## Selection of crystals that contain indium by longitudinal speed of sound

Which of 11 crystals that contain indium has a longitudinal speed of sound of 4.546 km/s, within 0.100 km/s? The longitudinal speed of sound is calculated for one candidate at a time with MACE-MPA-0+D3(BJ) in MACE 0.3.16. From earlier calculations, the candidates have the following volumes per atom.

| candidate | structure | volume per atom (Å³) |
|---|---|---|
| AlGa2In3N6 | P1 | 13.2 |
| Sc8Al2GaInN12 | P-1 | 10.7 |
| ScInO3 | R-3c | 12.5 |
| AlGa2InO6 | R3 | 10.2 |
| GaIn3As4 | Amm2 | 27.3 |
| AlInCdO4 | R3m | 12.4 |
| YScIn2N4 | C2/m | 12.7 |
| GaInAs2 | P-4m2 | 25.8 |
| ScIn3Cu4O8 | C2/m | 13.7 |
| HfIn4Si2GeO14 | Cm | 13.2 |
| Al2GaInSe6 | R3 | 21.6 |

Earlier results for crystals that contain indium show that those with a larger volume per atom mostly have a lower longitudinal speed of sound, which guides the choice of candidates. For Sc8Al2GaInN12, the first candidate, the longitudinal speed of sound comes out as 9.037 km/s. The value is too high. GaIn3As4 is calculated next, because its volume per atom of 27.3 Å³ is larger. The result is 4.007 km/s. The last two results, joined by a straight line, point to a volume per atom near 25.5 Å³. Among those left, GaInAs2 at 25.8 Å³ is closest, and it gives 4.152 km/s. A straight line through the last two results puts the target at a volume per atom of about 21.7 Å³. Of those left, Al2GaInSe6 comes nearest (21.6 Å³) and gives 4.408 km/s. Since the value is too low, ScIn3Cu4O8 follows, with its smaller volume per atom of 13.7 Å³. The result is 5.381 km/s. The results so far and the search rule place the sought crystal at a volume per atom between 13.7 Å³ and 21.6 Å³, but none of the remaining candidates falls in this range. The closest result, 4.408 km/s, was obtained for Al2GaInSe6.